**Finding a crystal with a set minimum direct gap among crystals that contain potassium**

This brief looks among 12 crystals that contain potassium for one with a minimum direct gap of 3.73 eV, with a tolerance of 0.30 eV. Runs use mBJ in VASP, one candidate at a time. Before these calculations, all structures were relaxed with r2SCAN. For guidance, here is the mean atomic mass of each candidate, known beforehand.

```
candidate     structure  mean atomic mass (u)
K2AuSbCl6         Fm-3m                    61
KN3                R-3m                    20
K2CaC2O6           R-3m                    22
KSrZrNbO6        P4/nmm                    41
K3AuO             Pm-3m                    66
KLaHf2O6           Pmm2                    63
KBaI3              Pnma                   111
Rb2KScF6          Fm-3m                    37
K2SiF6            Fm-3m                    24
K2NiF6            Fm-3m                    28
K2SnF6            Fm-3m                    35
K2Te       antifluorite                    69
```

Earlier results for crystals that contain potassium show that those with a higher mean atomic mass mostly have a smaller minimum direct gap. I use this to guide the choice.

First, Rb2KScF6: 8.57 eV. The result is above the target. Next is K2Te, whose mean atomic mass is higher at 69 u. It gives 3.98 eV. That puts it within the tolerance of the target, so this is the crystal sought, found after two runs.